Adjustment of the electron affinity of TiSiC2 (P3m1) by thickness of a film with (11-20) faces

At which thickness of a film with (11-20) faces does the electron affinity of TiSiC2 (P3m1) come to 3.376 eV, to within 0.020 eV? Calculations with PW91 in GPAW 26.7.0 are used to answer this. All structures used here were previously relaxed with PBEsol. Calculations are available only at the following settings: 4.9, 6.5, 8.1 and 9.7 Å.

The initial setting is 4.9 Å, and the corresponding result is 3.840 eV.

At the extreme setting used first, the value was too high. This leaves only the settings on one side to be tried. The run at 8.1 Å gives 3.373 eV. The result is within the tolerance, so no further run is needed. In total, two runs were made.